Screening crystals that contain calcium for a set value of mean nearest-neighbour distance

Among 11 crystals that contain calcium, one is sought whose mean nearest-neighbour distance equals 2.80 Å to within 0.03 Å. Candidates are calculated one by one with revTPSS in VASP 6.6.1. Known values of mean atomic mass for the candidates are listed below.

| candidate | mean atomic mass (u) |
|---|---|
| CaBr2 (fluorite) | 66.6 |
| Ca2Ta2O7 (Fd-3m) | 50.4 |
| CaF2 (fluorite) | 26.0 |
| Ca3PCl3 (Pm-3m) | 36.8 |
| CaZn2P2 (P-3m1) | 46.6 |
| Ca3BiN (Pm-3m) | 68.6 |
| CaPd2 (cubic Laves) | 84.3 |
| CaAgAs (P-62m) | 74.3 |
| CaGe2 (R-3m) | 61.8 |
| BaCaTi2O6 (Amm2) | 36.9 |
| Ca3Ag3As2P (P-62m) | 69.4 |

The choice is guided by earlier results for crystals that contain calcium. In these, a higher mean atomic mass mostly accompanies a larger mean nearest-neighbour distance.

For the first candidate, Ca3BiN, the calculated mean nearest-neighbour distance is 2.65 Å. To raise the value, a candidate with a higher mean atomic mass is taken: CaAgAs, at 74.3 u. The result is 2.82 Å. This crystal fulfils the condition. The search ends after two runs.